Among 12 crystals that contain magnesium, which one reaches a band gap of 4.961 eV, within 0.300 eV? Calculations with PBE in ABINIT 10.8.3 go through them one at a time. Each candidate's mean atomic mass is already available. Here they are.

```json
[
  {"candidate": "YMgAuPb", "structure": "F-43m", "mean atomic mass (u)": 129},
  {"candidate": "Li2MgI4", "structure": "P-42m", "mean atomic mass (u)": 78},
  {"candidate": "Mg3ZnSe4", "structure": "Cm", "mean atomic mass (u)": 57},
  {"candidate": "Mg3SbAs", "structure": "C2/m", "mean atomic mass (u)": 54},
  {"candidate": "Mg6SbAs3", "structure": "Cm", "mean atomic mass (u)": 49},
  {"candidate": "MgAlGaO4", "structure": "Imma", "mean atomic mass (u)": 26},
  {"candidate": "MgF2", "structure": "fluorite", "mean atomic mass (u)": 21},
  {"candidate": "MgF2", "structure": "rutile", "mean atomic mass (u)": 21},
  {"candidate": "MgAgN", "structure": "half-Heusler", "mean atomic mass (u)": 49},
  {"candidate": "BaMgTeO", "structure": "R3m", "mean atomic mass (u)": 76},
  {"candidate": "Mg2SiSnN4", "structure": "Pc", "mean atomic mass (u)": 31},
  {"candidate": "Mg3P2O8", "structure": "P2_1/c", "mean atomic mass (u)": 20}
]
```

Earlier results for crystals that contain magnesium show that those with a higher mean atomic mass mostly have a smaller band gap, which helps guide the choice.

The first candidate is Mg2SiSnN4, with a band gap of 2.148 eV. Since the value falls short, we turn to Mg3P2O8, with a lower mean atomic mass of 20 u. The result is 5.170 eV. This crystal fits the target, and the search ends here.